Among 11 crystals of space group Amm2, the search looks for one with a maximum zone-centre phonon frequency without LO shift of 3792 cm⁻¹, within 30 cm⁻¹. Each candidate is calculated separately with SevenNet-l3i5 in SevenNet.

Earlier calculations provide the mean nearest-neighbour distance for the candidates as follows.

| candidate | mean nearest-neighbour distance (Å) |
|---|---|
| SrCdS2O8 | 1.6508 |
| In4AsP3 | 2.5905 |
| Zr2HfNbO8 | 2.0728 |
| Rh3OsB8 | 1.9766 |
| KCuH2O2 | 1.4111 |
| Ga4SbN3 | 2.0357 |
| TiCoSi4 | 2.4053 |
| TiAl2Mo | 2.7481 |
| Co2NiPt | 2.5068 |
| TaSbO5 | 1.9434 |
| KYTi2O6 | 2.0218 |

In crystals of space group Amm2, the maximum zone-centre phonon frequency without LO shift is mostly lower when the mean nearest-neighbour distance is larger, as earlier results show. The search uses this trend to pick candidates. The first run, for In4AsP3, yields a maximum zone-centre phonon frequency without LO shift of 322 cm⁻¹. Too low. The next candidate, SrCdS2O8, has a smaller mean nearest-neighbour distance of 1.6508 Å and gives 1076 cm⁻¹. Since the value is below the target, a crystal with a smaller mean nearest-neighbour distance is chosen next. This is KCuH2O2, at 1.4111 Å, and it gives 3797 cm⁻¹. This crystal is the one that was looked for, and the search ends after three runs.